Which biaxial strain in the (0001) plane gives ScAl2InO6 (R3) the volume per atom we want

The question here is at which biaxial strain in the (0001) plane the volume per atom of ScAl2InO6 (R3) reaches 9.76 Å³, within 0.02 Å³. We answer it with PBEsol calculations in VASP. Only a fixed set of settings is available for runs, namely -3, -2, -1 and 0 %.

The first run, at 0 %, gives 9.99 Å³. So far the result is too high. The physics helps here: stretching a crystal usually gives it more volume. Following that, we go to -2 %, which gives 9.75 Å³. The target of 9.76 Å³ is met within the tolerance, and the search ends here.